At which biaxial strain in the (10-10) plane does the lattice thermal conductivity at 300 K of B (R-3m) come to 123.95 W/(m K), within 0.08 W/(m K)? We answer this with PET-OMAD-S calculations in UPET 0.3.1. Only the settings -2.4, -1.6, -0.8 and 0 % are available for runs.

Run 1 at 0 % gives 117.15 W/(m K). Since the first run, at an extreme setting, came out too low, settings on only one side are left. Next: −1.6 %, giving 123.97 W/(m K). The result meets the target of 123.95 W/(m K) within tolerance, and the search is complete. By interpolation, the value would be exactly 123.95 W/(m K) at about −1.595 %.